Which of 11 crystals of space group Pm has an effective electron mass of 0.08 mₑ, within 0.02 mₑ? To answer this, we calculated the effective electron mass of the candidates one at a time, with r2SCAN in VASP.

For each of the candidates, the band gap is available from previous calculations, as shown below.

| candidate | band gap (eV) |
|---|---|
| MgZn3Cd4Te5Se3 | 1.15 |
| ZnCd4HgTe6 | 0.85 |
| Zn3Cd3Te4S2 | 0.64 |
| BaCaZrHfO6 | 4.09 |
| Si2SnPbO8 | 1.36 |
| La3YO6 | 4.22 |
| Mg4Ga2Ag2Se7S | 2.14 |
| Al2In2SbAs2P | 0.59 |
| MgCdPb2O4 | 2.30 |
| Mg3Zn2Cd3Se8 | 1.79 |
| MgCd3S4 | 2.08 |

Among crystals of space group Pm, a larger band gap has generally gone together with a larger effective electron mass in earlier results, so the search was steered accordingly.

A first calculation, for Mg4Ga2Ag2Se7S, yielded an effective electron mass of 0.19 mₑ. That was higher than wanted, so the search continued with Mg3Zn2Cd3Se8, which has a smaller band gap at 1.79 eV. Its result was 0.15 mₑ. A straight line through the last two results puts the target at a band gap of about 1.18 eV. Of the remaining candidates, MgZn3Cd4Te5Se3 comes nearest with 1.15 eV, and it gave 0.12 mₑ. With the value above the target, we moved to ZnCd4HgTe6, whose band gap of 0.85 eV is smaller, and found 0.07 mₑ. This is the crystal that was sought, so the search ended here after four runs.